# Biaxial strain in the (11-20) plane as a control on the volume per atom of MgO (wurtzite)

Using rigid-ion Morse in LAMMPS 22 Jul 2025, we look for the biaxial strain in the (11-20) plane that brings the volume per atom of MgO (wurtzite) to 11.82 Å³, allowing a tolerance of 0.03 Å³. Calculations are available only at the following settings: -3, -1.5, 0, +1.5 and +3 %.

Starting at 0 %, the result is 12.06 Å³. The current value is too high, and the physics offers a clear guide here: stretching a crystal usually gives it more volume. Following this, the search turns to −1.5 %, where the value is 11.94 Å³.

A linear estimate from the last two results places the target near −3.0 %. We therefore run at −3 %, the closest available setting, and obtain 11.83 Å³. The value falls within the tolerance, and the search stops here, having used three runs.